This search looks for the biaxial strain in the (001) plane that gives SnSiO4 (Cmmm) a band gap of 4.336 eV, to within 0.040 eV. Each run is an HSE06@PBE calculation in GPAW. The geometries come from an earlier relaxation with PBEsol. Runs can be made at -2, -1, 0, +1 and +2 % only.

The first run, at 0 %, gives 4.035 eV. The result is too low. A second run at -1 % shows the direction. It gives 4.220 eV. A straight line through the last two runs reaches the target at about -1.6 %. The nearest available setting is -2 %. It gives 4.404 eV. The search ended without a suitable setting. The settings -2 % and -1 % are neighbours, and the target lies between their results. Neither result is within the tolerance. The closest is -2 %, with 4.404 eV. Linear interpolation places the target of 4.336 eV at about -1.6 %.